Among 11 crystals of two elements, the search is for a crystal with a minimum direct gap of 2.838 eV, within 0.400 eV, and the candidates are taken one by one and calculated with DD-RSH-CAM using VASP 6.6.1. The calculations start from crystal structures that had already been relaxed with r2SCAN+D3(BJ). Each candidate's mean atomic mass is available beforehand and is given in the following table.

| candidate | structure | mean atomic mass (u) |
|---|---|---|
| SnS2 | P6_3mc | 60.94 |
| BeS | P-3m1 | 20.54 |
| CS2 | Pnma | 25.38 |
| Se2C | Pnma | 56.65 |
| CO2 | Pnma | 14.67 |
| BeSe | P-3m1 | 43.99 |
| CS2 | Pbcn | 25.38 |
| Te2C | Pnma | 89.07 |
| CO2 | R-3c | 14.67 |
| Se2C | Pbcn | 56.65 |
| HfS2 | CdI2 type | 80.87 |

Previous results for crystals of two elements suggest an opposing trend: where the mean atomic mass is higher, the minimum direct gap is mostly smaller, and the search draws on this. The first crystal calculated is Se2C (Pbcn), which gives 3.936 eV. With the value too high, the next choice is SnS2, which has a higher mean atomic mass of 60.94 u and gives 2.651 eV. This is accordingly the crystal that the search set out to find.